**A search among crystals of space group P6_3/mmc for a wanted elastic constant C44**

We seek, among 12 crystals of space group P6_3/mmc, a crystal with an elastic constant C44 of 256.88 GPa. A deviation of 10.00 GPa is accepted. Each candidate is calculated separately with PBE, using VASP 6.6.1.

We begin with known results. Earlier calculations provide the volume per atom of each candidate, as listed below.

```json
[
  {"candidate": "SrGa2P2", "volume per atom (Å³)": 22.9},
  {"candidate": "Na3As", "volume per atom (Å³)": 25.4},
  {"candidate": "LiBeAs", "volume per atom (Å³)": 15.7},
  {"candidate": "NaNbS2", "volume per atom (Å³)": 18.1},
  {"candidate": "LiBeSb", "volume per atom (Å³)": 19.6},
  {"candidate": "Zn2In2O5", "volume per atom (Å³)": 13.5},
  {"candidate": "K3Sb", "volume per atom (Å³)": 44.2},
  {"candidate": "TaMoN2", "volume per atom (Å³)": 10.5},
  {"candidate": "LiBeBi", "volume per atom (Å³)": 21.2},
  {"candidate": "KLiS", "volume per atom (Å³)": 23.3},
  {"candidate": "Li3Sb", "volume per atom (Å³)": 19.8},
  {"candidate": "C", "volume per atom (Å³)": 5.7}
]
```

Earlier results suggest a rule that holds for crystals of space group P6_3/mmc. Where the volume per atom is larger, the elastic constant C44 is mostly lower. We follow this rule in choosing candidates.

The starting candidate is LiBeBi. The value obtained is 8.40 GPa.

Too low. We move to a smaller volume per atom and select C, with 5.7 Å³. There the value is 458.16 GPa.

A linear estimate from the last two results points to a volume per atom near 12.6 Å³. The closest candidate left is Zn2In2O5, with 13.5 Å³. Its value is 42.03 GPa.

Drawing a straight line through the last two points, we expect the target at a volume per atom of roughly 9.5 Å³. We take TaMoN2 (10.5 Å³), the nearest remaining. The result is 255.66 GPa.

The result matches the target of 256.88 GPa. This crystal is the one sought.